**Finding a crystal with a given maximum zone-centre phonon frequency without LO shift among crystals of three elements**

Which of 14 crystals of three elements has a maximum zone-centre phonon frequency without LO shift of 316.91 cm⁻¹, within 30.00 cm⁻¹? To answer this, the maximum zone-centre phonon frequency without LO shift of one candidate after another is calculated with SevenNet-l3i5 in SevenNet. For each candidate, the bulk modulus has been computed before. The following table lists these values.

| candidate | structure | bulk modulus (GPa) |
|---|---|---|
| Mn3Fe3Sn2 | P-6m2 | 161.84 |
| CuBiO2 | P4mm | 48.92 |
| SrHfI2 | P-3m1 | 45.80 |
| TaGaC2 | P6_3mc | 243.66 |
| Ti2AlCu | Pmmm | 120.56 |
| In8As3P5 | Pm | 53.25 |
| Sr5AlIn4 | P4/mmm | 28.30 |
| Ba2SrO3 | P-3m1 | 72.97 |
| Hg4TeSe3 | P3m1 | 38.84 |
| TaSi2C3 | P3m1 | 202.60 |
| CoNiRu2 | P2/m | 227.58 |
| AlBi3O6 | R3 | 93.44 |
| TiMoN | I4_1md | 224.41 |
| TaNbC2 | P-3m1 | 268.58 |

Among crystals of three elements, a higher bulk modulus has mostly gone together with a higher maximum zone-centre phonon frequency without LO shift in earlier results, and the search uses this as a guide.

We begin with Hg4TeSe3, for which the calculation gives 160.65 cm⁻¹.

Since the last result is too low, AlBi3O6 is chosen next for its higher bulk modulus of 93.44 GPa. The calculation gives 579.45 cm⁻¹.

Joining the last two results with a straight line points to a bulk modulus of about 59.21 GPa. Among those still untried, In8As3P5 (53.25 GPa) is nearest, and its result is 321.13 cm⁻¹.

This is the crystal the search was looking for, so no further candidates need to be checked.